The question is which of 12 crystals of four elements has a maximum zone-centre phonon frequency without LO shift of 633 cm⁻¹, within 20 cm⁻¹. The maximum zone-centre phonon frequency without LO shift is calculated with PET-OMAD-S in UPET 0.3.1, one candidate at a time.

The volume per atom of every candidate is available from previous calculations, listed below.

```json
[
  {"candidate": "Al6SbAs2P3", "structure": "P3m1", "volume per atom (Å³)": 22.52},
  {"candidate": "V2CuBiO7", "structure": "C2", "volume per atom (Å³)": 13.30},
  {"candidate": "TiTa5Si3C3", "structure": "Cm", "volume per atom (Å³)": 13.60},
  {"candidate": "Na2Cu2TeSe", "structure": "P4mm", "volume per atom (Å³)": 20.30},
  {"candidate": "AlAgRuW", "structure": "F-43m", "volume per atom (Å³)": 14.92},
  {"candidate": "Sn6Te3Se2S", "structure": "C2/m", "volume per atom (Å³)": 28.09},
  {"candidate": "Ga3InAsN3", "structure": "P3m1", "volume per atom (Å³)": 14.88},
  {"candidate": "Li2Mg3As2Te", "structure": "P4/mmm", "volume per atom (Å³)": 20.04},
  {"candidate": "TaNbW2Se8", "structure": "Cmmm", "volume per atom (Å³)": 21.80},
  {"candidate": "Cs2AgBiI6", "structure": "P4/mmm", "volume per atom (Å³)": 43.76},
  {"candidate": "HfVWC2", "structure": "R3m", "volume per atom (Å³)": 11.79},
  {"candidate": "Nb2MoCN2", "structure": "P3m1", "volume per atom (Å³)": 10.52}
]
```

Among crystals of four elements, a larger volume per atom has mostly gone together with a lower maximum zone-centre phonon frequency without LO shift in earlier results, and we can use that to pick candidates.

1. First up is Li2Mg3As2Te, with a maximum zone-centre phonon frequency without LO shift of 381 cm⁻¹.
2. We are below the target, so I chose HfVWC2, which has a smaller volume per atom (11.79 Å³). The calculation gives 678 cm⁻¹.
3. Drawing a straight line through the last two points, the target sits near a volume per atom of 13.04 Å³. The closest remaining crystal is V2CuBiO7, at 13.30 Å³, which gives 821 cm⁻¹.
4. That goes against the rule of thumb: V2CuBiO7 is further from the target, so the volume per atom alone doesn't decide it. We are above the target, so I chose AlAgRuW, which has a larger volume per atom (14.92 Å³). The calculation gives 269 cm⁻¹.
5. The result is below the target, so I moved to a crystal with a smaller volume per atom, namely TiTa5Si3C3 (13.60 Å³). That gives 748 cm⁻¹.
6. To bring the value down, the next candidate needs a larger volume per atom. That is Ga3InAsN3, with 14.88 Å³, which gives 645 cm⁻¹.

So this crystal is the one, found after six runs.